To find where the mean nearest-neighbour distance of TiB (Pnma) comes to 2.063 Å, within 0.001 Å, we vary the shear strain between [001] and [010] and calculate each setting with PBEsol in the unnamed plane-wave code. We can compute the crystal only at 0, +1.12, +2.25 and +3.38 %.

A first calculation at +3.38 % yields 2.049 Å. The search starts at an extreme setting, and the value there is too low. That leaves only one direction to go. Setting +1.12 % comes next and yields 2.063 Å. The value falls inside the tolerance around the target, which ends the search after two runs.